### Choosing among crystals of space group C2/m to match a set Fermi velocity

Which of 12 crystals of space group C2/m has a Fermi velocity of 9.587 ×10⁵ m/s, to within 0.400 ×10⁵ m/s? Calculations with PBEsol in GPAW, one candidate at a time, answer this. Earlier calculations provide the volume per atom for every candidate, shown here.

| candidate | volume per atom (Å³) |
|---|---|
| InSn | 25.849 |
| AlPb | 23.845 |
| In3Au | 23.335 |
| InPb | 27.624 |
| TaNbRe2 | 15.864 |
| Cu2PtRh | 13.107 |
| AlGa | 16.942 |
| RhRu | 13.469 |
| GaPb | 23.995 |
| Cu2AgPt | 13.880 |
| CoNi3 | 10.436 |
| MnCoPd2 | 13.479 |

In earlier work on crystals of space group C2/m, the Fermi velocity has generally been higher where the volume per atom is larger, so we pick candidates with that in mind.

Starting with InPb, the result is 10.837 ×10⁵ m/s. Too high, then, so we look for a smaller volume per atom and pick InSn (25.849 Å³). The result is 13.186 ×10⁵ m/s. For InSn, the result moves away from the target, which the rule of thumb did not lead us to expect. Other factors besides the volume per atom must play a part, so the search goes on. Since the value is too high, a crystal with a smaller volume per atom comes next. That is In3Au, at 23.335 Å³, and it yields 9.608 ×10⁵ m/s. This crystal is the one sought, which ends the search after three runs.